Among 9 crystals that contain vanadium, we look for one with a band gap of 0.601 eV, within 0.030 eV, calculating each candidate separately with RPBE in SIESTA 5.4.2. The structures used here come from an earlier relaxation with r2SCAN.

Already available for all candidates is the mean atomic mass, shown in the table.

| candidate | mean atomic mass (u) |
|---|---|
| CsVI3 (P6_3/mmc) | 112.9 |
| VSi2 (P6_422) | 35.7 |
| CsVBr3 (P6_3/mmc) | 84.7 |
| Sr2VIrO6 (I4/m) | 51.4 |
| LuVS4 (I4_1/amd) | 59.0 |
| Cs2V2I3Br3 (P-6m2) | 98.8 |
| ZrVC2 (C2/m) | 41.5 |
| Cs2V2I3Br3 (P-3m1) | 98.8 |
| Ta2VC3 (P-3m1) | 74.8 |

Among crystals that contain vanadium, a higher mean atomic mass mostly goes with a larger band gap, according to earlier results. The search uses this to choose the next candidate.

We start with CsVI3, which gives 0.705 eV. The result lies above the target. The next candidate therefore has a lower mean atomic mass: Cs2V2I3Br3 (P-3m1), at 98.8 u, which gives 0.598 eV. This crystal is the one that was looked for, and the search ends here.